## Screening crystals that contain titanium by minimum direct gap

We searched 16 crystals that contain titanium for a minimum direct gap of 2.848 eV (tolerance 0.070 eV), calculating one candidate after another with LDA in Quantum ESPRESSO.

Earlier calculations give the formation energy of each candidate:

\begin{tabular}{lr}
\hline
candidate & formation energy (eV/atom) \\
\hline
Ti3SnC4 (P-43m) & 0.16 \\
Li2TiMoO6 (R-3) & -2.69 \\
TiSi5N8 (I-4) & -1.42 \\
ZrTiPb2O6 (Amm2) & -2.72 \\
TiNiGe (half-Heusler) & -0.78 \\
Hf3TiO8 (Immm) & -3.77 \\
TiSi4C5 (R3m) & -0.19 \\
Sr2HfTiO6 (Amm2) & -3.64 \\
SrCaTi2O6 (P4/mmm) & -3.53 \\
TiRuO3 (R3c) & -2.39 \\
Hf3TiO8 (Amm2) & -3.75 \\
Sc2TiSiO7 (Cm) & -3.60 \\
Ca2LiLaTi4O12 (I4/mmm) & -3.43 \\
Sr3HfTi2O9 (P-3m1) & -3.62 \\
TiGeO4 (Cmmm) & -2.73 \\
HfTiPb2O6 (Fm-3m) & -2.75 \\
\hline
\end{tabular}

Going by earlier results for crystals that contain titanium, candidates with a higher formation energy should mostly have a smaller minimum direct gap, so the choice is made on that basis. The search starts with ZrTiPb2O6, giving 2.183 eV. Below the target, hence a lower formation energy: Sr2HfTiO6, with −3.64 eV/atom, gives 2.854 eV. This crystal matches the target of 2.848 eV, and the search stops.